# Searching among crystals that contain gallium for a crystal with a chosen maximum zone-centre phonon frequency without LO shift

This search looks among 12 crystals that contain gallium for a maximum zone-centre phonon frequency without LO shift of 570.36 cm⁻¹ within 20.00 cm⁻¹. Each candidate is calculated in turn with SevenNet-l3i5+D3(BJ) in SevenNet 0.13.0. Listed here is bulk modulus for the candidates, as found in earlier calculations.

\begin{tabular}{lrr}
\hline
candidate & structure & bulk modulus (GPa) \\
\hline
GaInS3 & R32 & 84.81 \\
GaIn4BN6 & P3 & 148.16 \\
LuAlGa2S6 & R3 & 87.10 \\
GaN & zinc blende & 178.49 \\
AlGaIn2S6 & R3 & 83.39 \\
Sc5GaN6 & P2/m & 210.24 \\
AlGa2As3N6 & Cm & 94.19 \\
AlGaCu2O4 & P2/m & 163.90 \\
Ga3In2As4N & R3m & 59.25 \\
ScZn3GaO6 & R3m & 150.83 \\
GaIn4N5 & I-4 & 140.10 \\
Ga3In3Se4S2 & Cm & 29.20 \\
\hline
\end{tabular}

Among crystals that contain gallium, a higher bulk modulus has mostly gone with a higher maximum zone-centre phonon frequency without LO shift in earlier results, and the choice here follows this.

The first candidate is AlGaIn2S6, with a maximum zone-centre phonon frequency without LO shift of 354.31 cm⁻¹.

Too low. Next is GaIn4N5, whose bulk modulus of 140.10 GPa is higher, with a result of 576.78 cm⁻¹.

With this result the crystal that was looked for has been found.